**Density of Al3Ga3AsN5 (Cm) as a function of biaxial strain in the (010) plane**

At which biaxial strain in the (010) plane does Al3Ga3AsN5 (Cm) attain a density of 4.643 g/cm³, within a tolerance of 0.010 g/cm³? Calculations with PBE in VASP are used to answer this. The set of admissible settings is restricted to -2, -1, 0, +1 and +2 %.

The search begins at 0 %, where the result is 4.688 g/cm³. The present value is too high. As stretching a crystal usually lowers its density, the appropriate next setting is +2 %. The calculation at this setting gives 4.581 g/cm³. A linear estimate based on the last two results places the target near +0.8 %. The run is made at the closest available setting, +1 %, and yields 4.636 g/cm³. This result is within the tolerance, and the search ends after three runs.

The runs described above are listed below in the order in which they were performed.

```
strain (%)  density (g/cm³)
0                     4.688
2                     4.581
1                     4.636
```